Setting the bulk modulus of Ir (fcc) by varying the share of Ir replaced by Rh

The target is a bulk modulus of 383 GPa for Ir (fcc), with a tolerance of 6 GPa. The setting to be varied is the share of Ir replaced by Rh. All runs use PET-OMAD-S in UPET 0.3.1. Runs are possible at 0, 25, 50, 75 and 100 %, and at no other setting.

The first run, at 75 %, gives 297 GPa. This is too low. One run does not show which way to go. A second run is therefore made at 25 %. It gives 367 GPa. Progress was made, but not enough. Moving further, to 0 %, we obtain 386 GPa. The target of 383 GPa is thus met. The search required three runs. If we interpolate between the runs, exactly 383 GPa corresponds to about 3.9 %.